Calculations with HSE06 in the unnamed code, one candidate at a time, are used to find which of 9 crystals that contain oxygen has a mean nearest-neighbour distance of 2.154 Å, allowing 0.010 Å. For every candidate, the mean atomic mass is known in advance and given in the following table.

```
candidate   structure  mean atomic mass (u)
Ge2As2O        Cmc2_1                 62.22
LaBiTeO2         I4mm                101.50
Mg4VO5           I4/m                 22.82
Li2O             Pnma                  9.96
GePb3O4          I4mm                 94.78
TaV3O10            P1                 35.27
Mg2TaO3          Immm                 46.26
SrO2             Cmcm                 39.87
AlGa2Ag3O6       C2/m                 48.84
```

The choice is guided by a trend seen in earlier results for crystals that contain oxygen: those with a higher mean atomic mass mostly have a larger mean nearest-neighbour distance as well.

The first candidate is TaV3O10, and its mean nearest-neighbour distance comes out at 1.716 Å. The result falls short, which calls for a crystal with a higher mean atomic mass. The choice falls on GePb3O4, at 94.78 u, and the calculation gives 2.147 Å. This is within the tolerance of the target value, so this crystal is the answer.